**A survey of crystals that contain nickel in pursuit of a target maximum zone-centre phonon frequency without LO shift**

Calculations with EAM in LAMMPS are used to identify which of 14 crystals that contain nickel reaches a maximum zone-centre phonon frequency without LO shift of 253 cm⁻¹, within 2 cm⁻¹. The candidates are treated one at a time.

As a guide, the following table gives the mean atomic mass of each crystal, already known.

```
candidate  structure  mean atomic mass (u)
FeNi4           C2/m                  58.1
Zr2Ni         I4/mcm                  80.4
NiPd       NiAs type                  82.6
Co2NiW3        P-3m1                 121.3
Fe2CoNi         Cmmm                  57.3
Fe2NiPd         P3m1                  69.2
Ni5Pd2Pt        Cmmm                  87.7
FeCoNi2         Pmm2                  58.0
CoNi3Pd4         R3m                  82.6
Fe3CoNiPt       Amm2                  80.0
NiPd          P4/mmm                  82.6
Co2NiPd         R-3m                  70.7
Ni7Au          Fm-3m                  76.0
Fe2Ni3Pd3         Pm                  75.9
```

Among crystals that contain nickel, previous calculations indicate that a higher mean atomic mass usually goes with a lower maximum zone-centre phonon frequency without LO shift. This trend informs which candidate to examine next.

The first candidate is FeCoNi2, whose maximum zone-centre phonon frequency without LO shift comes out as 311 cm⁻¹.

The result exceeds the target, and the search turns to a higher mean atomic mass. The choice is NiPd (NiAs type), at 82.6 u, which yields 254 cm⁻¹.

This is the crystal the search was meant to find, and it took two runs to reach it.